**Finding the pressure that sets the mean nearest-neighbour distance of CsF (rock salt)**

For CsF (rock salt), we search for the pressure that gives a mean nearest-neighbour distance of 3.0212 Å within 0.0070 Å. The runs use AM05 in Quantum ESPRESSO. Calculations are available only at 0, 1, 2, 3 and 4 GPa.

The search begins at 3 GPa, with a result of 2.9172 Å. So far the value is too low. The next setting is 2 GPa, chosen because pressure usually brings the atoms closer together. It gives 2.9465 Å. Drawing a straight line through the last two results points to about -0.5 GPa. At the nearest setting, 0 GPa, the result is 3.0238 Å. This is within the tolerance of the target, so the search stops.